The aim is to find the pressure at which the volume per atom of MgSnO2 (P4mm) equals 15.7 Å³, within a tolerance of 0.1 Å³. The calculations use MACE-MPA-0+D3(BJ) in MACE 0.3.16. The set of settings at which calculations were possible is limited to 0, 2, 4 and 6 GPa.

The starting point is 0 GPa, for which the calculation returns 16.8 Å³. At this stage the result is too high. It is known that pressure lowers the volume per atom, and the search therefore moves to 4 GPa. This setting gives 15.8 Å³. This value meets the target of 15.7 Å³ within the tolerance, so no further runs are required.